A crystal with the target work function among films with (0001) faces

This section describes how I searched 12 films with (0001) faces for a work function of 4.161 eV (within 0.070 eV), computing the work function for each candidate in turn with PBE in VASP 6.6.1.

Each candidate's mean nearest-neighbour distance was already available from earlier calculations. I list them here.

```json
[
  {"candidate": "Tl(0001)", "crystal structure": "hcp", "film": "11.1 Å", "mean nearest-neighbour distance (Å)": 3.39},
  {"candidate": "Fe3Re(0001)", "crystal structure": "P6_3/mmc", "film": "8.1 Å", "mean nearest-neighbour distance (Å)": 2.46},
  {"candidate": "Co(0001)", "crystal structure": "hcp", "film": "12.1 Å", "mean nearest-neighbour distance (Å)": 2.43},
  {"candidate": "Mg3Au(0001)", "crystal structure": "P6_3/mmc", "film": "12.9 Å", "mean nearest-neighbour distance (Å)": 2.77},
  {"candidate": "EuCd2As2(0001)", "crystal structure": "P-3m1", "film": "21.8 Å", "mean nearest-neighbour distance (Å)": 2.81},
  {"candidate": "Mn3Sn(0001)", "crystal structure": "P6_3/mmc", "film": "8.6 Å", "mean nearest-neighbour distance (Å)": 2.56},
  {"candidate": "MgCd3(0001)", "crystal structure": "P6_3/mmc", "film": "10.1 Å", "mean nearest-neighbour distance (Å)": 3.15},
  {"candidate": "MgAl2(0001)", "crystal structure": "CdI2 type", "film": "7.2 Å", "mean nearest-neighbour distance (Å)": 2.98},
  {"candidate": "NiIr2(0001)", "crystal structure": "CdI2 type", "film": "19.2 Å", "mean nearest-neighbour distance (Å)": 2.58},
  {"candidate": "W3Mo(0001)", "crystal structure": "R-3m", "film": "5.5 Å", "mean nearest-neighbour distance (Å)": 2.55},
  {"candidate": "Sc(0001)", "crystal structure": "hcp", "film": "20.6 Å", "mean nearest-neighbour distance (Å)": 3.18},
  {"candidate": "TaSi2(0001)", "crystal structure": "P6_422", "film": "11.0 Å", "mean nearest-neighbour distance (Å)": 2.59}
]
```

For films with (0001) faces, earlier calculations show that the work function mostly falls as the mean nearest-neighbour distance rises: a larger mean nearest-neighbour distance usually comes with a smaller work function. This guided my choice.

1. Starting with Mg3Au(0001), I obtain 3.319 eV.
2. To raise the result, I turned to Co(0001), which has a smaller mean nearest-neighbour distance of 2.43 Å. Its result is 4.933 eV.
3. Linearly, the last two results suggest a mean nearest-neighbour distance of roughly 2.59 Å. The nearest remaining candidate, TaSi2(0001) (2.59 Å), gives 4.204 eV.

This crystal is therefore the one I was looking for.